The band gap of SrS (rock salt) is calculated at several values of share of S replaced by Te with PBEsol in Quantum ESPRESSO 7.5, until it reaches 1.510 eV to within 0.040 eV. Runs can be carried out at 0, 25, 50, 75 and 100 %, and nowhere in between.

The search begins at 75 %, which gives 1.651 eV.

This is too high, and a single run does not show which way to move, so a second run is made at 100 %. It gives 1.527 eV.

This meets the target within the tolerance, so the search is complete after two runs.